Ta (bcc): the pressure required for a prescribed density of states near the Fermi level

For Ta (bcc), we searched for the pressure yielding a density of states near the Fermi level of 1.23 states/eV per atom within 0.01 states/eV per atom, with each run calculated at the PBEsol level in Quantum ESPRESSO 7.5. Runs can be carried out only at 0, 4, 8, 12 and 16 GPa, with no intermediate settings.

Starting at 0 GPa, we obtain 1.30 states/eV per atom. With the first run placed at one end of the range of settings and its result too high, all remaining candidates lie on a single side. Among them, 4 GPa comes next, and it gives 1.28 states/eV per atom. The value approaches the target but does not yet reach it. Going further, to 8 GPa, gives 1.25 states/eV per atom. The linear estimate based on the last two runs is about 10.7 GPa, and the closest setting that can be used, 12 GPa, gives 1.23 states/eV per atom. The value is within the tolerance, which ends the search.